**Search for a specified minimum direct gap among crystals of space group C2/m that contain oxygen**

The objective is to find, among 10 crystals of space group C2/m that contain oxygen, a crystal whose minimum direct gap is 2.05 eV within 0.10 eV. Each candidate is calculated separately with LDA in CP2K 2026.2.

The mean atomic mass of each candidate is already known and is listed below.

| candidate | mean atomic mass (u) |
|---|---|
| ScGaCu2O4 | 38.22 |
| GaIn3Cu4O8 | 49.77 |
| Bi4BrNO4 | 99.38 |
| MgTiO3 | 24.03 |
| In2O3 | 55.53 |
| Al4GeO8 | 23.73 |
| MgAs2O6 | 30.02 |
| La2AlGaO6 | 47.05 |
| AlGaO3 | 28.94 |
| Cd2Sn3O8 | 54.53 |

For crystals of space group C2/m that contain oxygen, earlier results indicate that the minimum direct gap is mostly smaller where the mean atomic mass is higher. This trend is used to select the next candidate.

The search begins with Cd2Sn3O8. Its minimum direct gap is calculated as 1.21 eV. The result lies below the target, so ScGaCu2O4 is taken next because of its lower mean atomic mass of 38.22 u. It gives 1.42 eV. With the result too low, a candidate with a lower mean atomic mass is selected, namely AlGaO3 at 28.94 u. It yields 3.66 eV. A linear estimate from the last two results places the target near a mean atomic mass of 35.61 u. The closest remaining candidate is MgAs2O6, at 30.02 u. Its result is 2.72 eV. The results to date indicate that the sought crystal would have its mean atomic mass in the range 30.02 u to 38.22 u. This follows from the rule that directed the search. Of the candidates still untried, none falls within this range. The best result obtained was 1.42 eV, for ScGaCu2O4.